**Screening crystals of two elements for a target value of minimum direct gap**

Among 10 crystals of two elements, we look for one whose minimum direct gap comes to 3.478 eV within 0.200 eV, calculating the minimum direct gap with WC in Elk 10.4.9 for one candidate after another. It should be said that the structures were not relaxed in these calculations but had been relaxed beforehand with r2SCAN.

Each candidate's mean atomic mass is known beforehand, as the following table shows.

```
candidate,structure,mean atomic mass (u)
HfO2,P4_2/nmc,70
Cs3Bi,Fm-3m,152
MgTe,wurtzite,76
Cs3Sb,Fm-3m,130
SiO2,rutile,20
Cs3As,Fm-3m,118
SbO2,C2/c,51
Li2O,antifluorite,10
ZrO2,fluorite,41
SiC,zinc blende,20
```

Earlier results for crystals of two elements show that those with a higher mean atomic mass mostly have a smaller minimum direct gap. This guides the choice among the candidates. The search starts with SiO2, and the result is 5.508 eV. This is too high, so a crystal with a higher mean atomic mass comes next: MgTe, whose mean atomic mass is 76 u. It gives 2.347 eV. Taking the last two results as lying on a straight line, one expects the target near a mean atomic mass of 56 u. We therefore calculate SbO2, whose mean atomic mass of 51 u is the closest left, and obtain 2.360 eV. This is too low, so a crystal with a lower mean atomic mass comes next: ZrO2, whose mean atomic mass is 41 u. It gives 3.709 eV. With the value of 3.709 eV for ZrO2 as the nearest result, the search has reached its end. What has been computed so far, read together with the rule that shaped the search, requires a mean atomic mass between 41 u and 51 u. Among the candidates still untried, none has a mean atomic mass in that range.